# Search among crystals that contain lead for a prescribed shear modulus

Target: a shear modulus of 14 GPa within 2 GPa, among 13 crystals that contain lead. Each candidate was calculated individually with SevenNet-0 using SevenNet. Earlier calculations give the following values of the formation energy for the candidates.

| candidate | formation energy (eV/atom) |
|---|---|
| AuSi2Pb2 (Aea2) | 0.11 |
| Ga2AuPb2 (Aea2) | -0.07 |
| FePdSnPb3 (C2) | 0.02 |
| Mn4Co8Pb3Sb (Pm-3m) | 0.16 |
| Ba2CaNb4PbO12 (I4/mmm) | -2.57 |
| Li2Ta2PbO7 (I4/mmm) | -2.48 |
| Hf3Fe3GePb2 (P-6) | -0.08 |
| Zn2PbO4 (Cmmm) | -1.17 |
| FeCo2Pb (Heusler) | 0.32 |
| ZrTi2Pb3O9 (P4mm) | -2.38 |
| Ca2PbBr6 (P-3m1) | -1.75 |
| CdPbSeS (R3m) | -0.52 |
| SrNb2PbO6 (P4/mmm) | -2.39 |

Earlier results for crystals that contain lead show that those with a higher formation energy mostly have a lower shear modulus. This trend guided the choice of candidates.

1. The calculation for SrNb2PbO6, taken first, yields 59 GPa.
2. Too high. Moving to a higher formation energy, the next candidate is AuSi2Pb2 (0.11 eV/atom), which yields 10 GPa.
3. A straight line through the last two results puts the target at a formation energy of about -0.09 eV/atom. Of the remaining candidates, Hf3Fe3GePb2 (-0.08 eV/atom) comes nearest and gives 13 GPa.

With this result within the tolerance, the search is complete. It required three runs.